**ZrTiPd2Si4 (Pm): the biaxial strain in the (100) plane for a given density**

At which biaxial strain in the (100) plane does the density of ZrTiPd2Si4 (Pm) reach 6.19 g/cm³, within 0.01 g/cm³? Calculations with PBEsol in GPAW answer this. Results can be obtained at -2, -1, 0, +1 and +2 % only.

The search begins at 0 %, which gives 6.24 g/cm³. So far the value is too high. It is known that stretching a crystal usually lowers its density. This points to +1 % as the next setting. The result is 6.19 g/cm³. This is within the tolerance of the target. The search ends with two runs in total.